Locating the share of P replaced by As at which CaAgP (P-62m) reaches a target maximum zone-centre vibration frequency

We search for the share of P replaced by As at which the maximum zone-centre vibration frequency of CaAgP (P-62m) reaches 248.73 cm⁻¹ within 2.00 cm⁻¹, using r2SCAN calculations in the unnamed code. The available settings are limited to 0, 33.3, 66.7 and 100 %.

Our starting point is 33.3 %, with a result of 267.64 cm⁻¹. The value exceeds the target. To find the direction, we run a second calculation at 0 %, which gives 269.56 cm⁻¹. Reversing direction, we calculate at 100 % and find 237.35 cm⁻¹. A straight line through the last two runs reaches the target at about 65 %. The nearest available setting is 66.7 %, which gives 249.64 cm⁻¹. The result meets the target of 248.73 cm⁻¹ within the tolerance, so the search stops after four runs.